Finding the biaxial strain in the (0001) plane that gives WMoN2 (P-6m2) its desired mean nearest-neighbour distance

At which biaxial strain in the (0001) plane does the mean nearest-neighbour distance of WMoN2 (P-6m2) reach 2.214 Å, within 0.001 Å? Calculations with BLYP in Quantum ESPRESSO 7.5 are used to answer this question. Within this study, a crystal can be computed at -2, -1, 0, +1 and +2 % only.

The first run, at 0 %, gives 2.206 Å.

It is well established that stretching a crystal usually moves its atoms apart. As the current result was too low, the setting +1 % was the sensible next choice, and it returned 2.214 Å. This meets the target within the tolerance, and two runs were needed in all.